**Target volume per atom of AlGa3Sb3As (Amm2): scan over biaxial strain in the (001) plane**

Calculations with PBE in GPAW were run for AlGa3Sb3As (Amm2) to find the biaxial strain in the (001) plane giving a volume per atom of 28.0 Å³, within 0.1 Å³. Runs were limited to -1.2, 0, +1.2 and +2.4 %, and the answer was sought among these settings only.

The first run, at 0 %, gave 28.3 Å³.

The value at that point was too high. Since stretching a crystal usually gives it more volume, the next run used -1.2 %, which gave 28.0 Å³.

This met the requirement, and no further runs were made.